The question is: what pressure brings the effective hole mass of LiLaTi2O6 (I-42m) to 2.456 mₑ, to within 0.020 mₑ? The calculations use PBEsol in SIESTA 5.4.2. The structures used here are not relaxed with the same method. They were relaxed earlier with r2SCAN. The available settings are 0, 3, 6 and 9 GPa. Values between them cannot be run.

The first run, at 0 GPa, gives 2.213 mₑ.
The result of the first run, made at the edge of the range of settings, was below the target. This leaves settings on one side only. Of these, 6 GPa is run next, with the result 2.444 mₑ.
The value is close enough to the target of 2.456 mₑ, so no further run is needed.